Take 11 crystals of three elements. We look for a volume per atom of 10.9 Å³, with a tolerance of 0.8 Å³. We calculate one crystal after another with PBE in VASP. Each candidate comes with a known mean atomic mass. The table shows these values.

```
candidate,mean atomic mass (u)
In3B2H3 (Pm-3m),46
LuSc2N3 (P6/mmm),51
Ga3BAs4 (Amm2),65
MgScI2 (P4/mmm),81
SiSn2Se4 (I4/mmm),83
RbGeBi (P6_3/mmc),122
Hf3Ta2F (R-3m),153
LiHF2 (R-3m),11
Zr2BN3 (P-4m2),39
Ga4AsP3 (P-4m2),56
Zr4AgSe3 (P-6m2),89
```

We can lean on earlier results for crystals of three elements. In those, the volume per atom is mostly larger where the mean atomic mass is higher. So we pick candidates with that in mind.

We calculate LuSc2N3 first and get 13.0 Å³. Too high. We move to Zr2BN3, whose mean atomic mass is lower at 39 u. That gives 10.6 Å³. That is close enough to the target. This crystal is the one, and it took two runs to find.